Sought: the strain along [110] under uniaxial stress at which the density of W7Mo (P-4m2) reaches 17.22 g/cm³, within 0.01 g/cm³. This is answered by calculations with EAM in LAMMPS 22 Jul 2025. No settings other than -2, -1, 0, +1 and +2 % are available for runs.

A first run at 0 % gives 17.28 g/cm³. The value so far is too high. Since stretching a crystal usually lowers its density, +2 % was run next. It gave 17.15 g/cm³.

A straight line through the last two runs reaches the target at about +0.9 %. The nearest available setting, +1 %, gives 17.22 g/cm³. The target of 17.22 g/cm³ is met within the tolerance. The search is complete after three runs.

All runs described above are listed below in the order in which they were made.

| strain (%) | density (g/cm³) |
|---|---|
| 0 | 17.28 |
| 2 | 17.15 |
| 1 | 17.22 |